Selecting from crystals that contain iridium by target formation energy

This brief searches 10 crystals that contain iridium for a formation energy of -0.489 eV/atom within 0.030 eV/atom. Candidates are calculated one by one with rSCAN in VASP 6.6.1. Known values of mean atomic mass for all candidates are as follows.

| candidate | structure | mean atomic mass (u) |
|---|---|---|
| PtIrSi2 | Pmm2 | 111 |
| Ag3Ir3W4Mo2 | Pm | 152 |
| IrMo | P-3m1 | 144 |
| CuPtIrRu | P4mm | 138 |
| IrMoGe2 | P2_1 | 108 |
| IrWO5 | Amm2 | 65 |
| PdIrGe | P4/nmm | 124 |
| Ta2IrW | Heusler | 184 |
| NiIrSi2 | Pmm2 | 77 |
| IrMo | WC type | 144 |

In crystals that contain iridium, as earlier results show, a higher formation energy mostly accompanies a higher mean atomic mass. The search uses this as a guide.

Candidate one is CuPtIrRu: -0.049 eV/atom. Too high, so the search moves to a lower mean atomic mass and takes IrMoGe2, with 108 u. The result is -0.151 eV/atom. Above target. Next is NiIrSi2, whose mean atomic mass is lower, at 77 u. It returns -0.477 eV/atom. This crystal is the one sought, and the search ends.